# InAg3 (P-6m2): finding the thickness of a film with (11-20) faces that gives a wanted work function

At what thickness of a film with (11-20) faces does the work function of InAg3 (P-6m2) reach 4.331 eV, within 0.010 eV? Calculations with PBE in GPAW 26.7.0 were used to find out. Bear in mind that we can only look at 4.6, 6.1, 7.7 and 9.2 Å, since those are the settings for which runs can be done here.

Starting from 7.7 Å, the first result is 4.066 eV. Too low so far, and one point is not enough to choose a direction. The second run, at 4.6 Å, gives 4.329 eV. The search is finished: the result lies within the tolerance, reached in two runs.